The biaxial strain in the (0001) plane is varied until the calculated mean nearest-neighbour distance of CdSiAs2 (R3m) comes within 0.0020 Å of 2.4267 Å. All runs use PET-MAD-S 1.6 in UPET 0.3.1. Results may be obtained at -2.4, -1.2, 0, +1.2 and +2.4 %, but not at intermediate or other settings.

The first run, at 0 %, gives 2.4064 Å. At this stage the result was too low. It is known that stretching a crystal usually moves its atoms apart. Accordingly, the search moved to +2.4 %, where the calculated value was 2.4273 Å. This result lies within the tolerance, and the search ended.